## Screening films with (11-20) faces for a target ionisation energy

Target: an ionisation energy of 6.13 eV, within 0.06 eV, among 10 films with (11-20) faces. Calculations run one candidate at a time, with PBEsol in the unnamed plane-wave code. Earlier calculations give the band gap of every candidate:

```
candidate           crystal structure    film  band gap (eV)
GaCdSbSe(11-20)                   R3m  15.1 Å          0.816
GaN(11-20)                   wurtzite   8.0 Å          1.715
Al3GaP2N2(11-20)                 P3m1   8.7 Å          0.965
Al2SbP(11-20)                     R3m  18.5 Å          0.298
GaInF6(11-20)                     R-3  12.9 Å          3.146
Zn2CdSe2S(11-20)                 P3m1   6.0 Å          1.853
Mg2Zn3S5(11-20)                   R3m   5.8 Å          2.807
Al2GaIn2P5(11-20)                 R3m   4.0 Å          1.935
CsNiCl3(11-20)               P6_3/mmc   7.1 Å          1.011
Cs2TiBr3Cl3(11-20)                R3m  11.1 Å          1.688
```

The choice follows earlier results for films with (11-20) faces: those with a larger band gap mostly have a higher ionisation energy as well. Starting with Al2GaIn2P5(11-20): 5.71 eV. That is below the target, so the next candidate should have a larger band gap: Mg2Zn3S5(11-20), whose band gap is 2.807 eV. It gives 6.10 eV. This is the crystal sought, and the search ends.